### Which of the films that contain zirconium has the wanted density of states near the Fermi level

Target: a density of states near the Fermi level of 0.93 states/eV per atom, within 0.02 states/eV per atom. The candidates are 9 films that contain zirconium. We run LDA calculations in SIESTA 5.4.2, one crystal after another. For each candidate, the mean nearest-neighbour distance is known from earlier calculations. The table lists these values.

```
candidate      crystal structure                    film  mean nearest-neighbour distance (Å)
ZrAlRh2(110)                   –  8 Å, Zr at the surface                               2.5630
ZrNiSi2(010)              Pmn2_1                   5.7 Å                               2.3990
ZrNi(001)                      –  8 Å, Ni at the surface                               2.4939
Zr3CN2(001)                 Immm                   9.9 Å                               2.2113
Zr9Si4C2(100)                  –  11 Å, C at the surface                               2.3959
ZrAg(001)                 P4/nmm                  13.1 Å                               2.8412
Zr2NiSi(001)                   –  8 Å, Si at the surface                               2.5167
ZrIr3(111)            Cu3Au type                   6.9 Å                               2.7052
ZrTiSi2(110)              Pmn2_1                   9.7 Å                               2.4918
```

Among films that contain zirconium, a larger mean nearest-neighbour distance mostly goes with a higher density of states near the Fermi level. This comes from earlier results. It helps us pick the next candidate.

We start with ZrTiSi2(110). The result is 0.56 states/eV per atom.

Since the value is too low, we look for a larger mean nearest-neighbour distance. ZrIr3(111) has 2.7052 Å. It gives 1.16 states/eV per atom.

A straight line through the last two points hits the target near a mean nearest-neighbour distance of 2.6234 Å. The best remaining match is ZrAlRh2(110), at 2.5630 Å. Its result is 0.67 states/eV per atom.

Result: no match found. The search rule and the data so far put the mean nearest-neighbour distance of the wanted crystal between 2.5630 Å and 2.7052 Å. Every remaining candidate falls outside that range. Closest result: ZrIr3(111), 1.16 states/eV per atom.